Exercise: screening crystals of space group P3m1 for a chosen density of states near the Fermi level

Using PBE in GPAW, I calculate the density of states near the Fermi level of 13 crystals of space group P3m1 one by one until one comes to 0.37 states/eV per atom, within 0.03 states/eV per atom.

Here is the volume per atom of each candidate, as known from previous calculations.

| candidate | volume per atom (Å³) |
|---|---|
| MnZnTeSe | 21.887 |
| ZnCo3Si5 | 13.310 |
| In2Cu3Au3Sn | 19.584 |
| NiSnN2 | 13.077 |
| HfTa2SiC2 | 13.697 |
| Al5NiCuPt2 | 16.713 |
| Ni2Pd2Te2SeS | 18.264 |
| AgPd | 16.425 |
| Ge3Sn4Pb | 32.206 |
| NbVN2 | 11.972 |
| HfTaC | 15.095 |
| Al2CuAg | 15.637 |
| NiCu | 11.395 |

To pick candidates, I rely on what earlier results show for crystals of space group P3m1: those with a larger volume per atom mostly have a lower density of states near the Fermi level. My first calculation is for HfTa2SiC2, which gives 0.41 states/eV per atom. This is too high, so I take a crystal with a larger volume per atom next: HfTaC, whose volume per atom is 15.095 Å³. It gives 0.95 states/eV per atom. With HfTaC I am further from the target than before, against the rule of thumb. Volume per atom is not all that matters here, and I keep searching. I need a lower value, so I go to a crystal with a larger volume per atom. For MnZnTeSe, with 21.887 Å³, I get 0.37 states/eV per atom. It matches the target of 0.37 states/eV per atom within the tolerance, so this is the crystal I was looking for.